Among 13 crystals of four elements, we seek one whose volume per atom is 23.2 Å³, to within 0.6 Å³. Each candidate is calculated in turn with LDA, using CP2K 2026.2. For all candidates, the mean atomic mass is known in advance. The values are as follows.

```
candidate    structure  mean atomic mass (u)
Cd3SnTeSe3        P4mm                 102.6
CdHgTeS            R3m                 118.2
InBAsP            Pmm2                  57.9
YAl2InN4          P3m1                  39.2
Ga8Te3Se3S2       P3m1                  77.6
Cd5TeSeS3         Imm2                  86.5
MgZn3SeS3         P3m1                  49.4
Ga4Sb2PN           I-4                  70.9
Ge6Te3Se2S        C2/m                  84.0
Al2GaB3P6         P3m1                  28.5
Sc2GaInN4           C2                  41.3
TiSn3Se4S4         R3m                  70.7
Cd3SiGe2N6        C2/m                  49.6
```

The choice is guided by a tendency seen in earlier results for crystals of four elements: a higher mean atomic mass mostly goes with a larger volume per atom. Starting with Ga8Te3Se3S2, we obtain 25.0 Å³. Too high a value calls for a lower mean atomic mass. The next candidate is TiSn3Se4S4, at 70.7 u, and it yields 23.1 Å³. The result matches the target of 23.2 Å³ within the tolerance, so this is the crystal we were looking for.